How the strain along [001] under uniaxial stress sets the volume per atom of PbTe (rock salt)

We set out to find which strain along [001] under uniaxial stress gives PbTe (rock salt) a volume per atom of 33.1 Å³, within 0.1 Å³, by calculating with PBEsol in VASP. Only certain settings are open to the calculations here, namely -2.4, -1.2, 0, +1.2 and +2.4 %.

We begin at 0 %, which yields 33.4 Å³. Because stretching a crystal usually gives it more volume, a value that is too high points towards -1.2 %. Running that setting yields 33.1 Å³. That is within the tolerance, so the search stops here.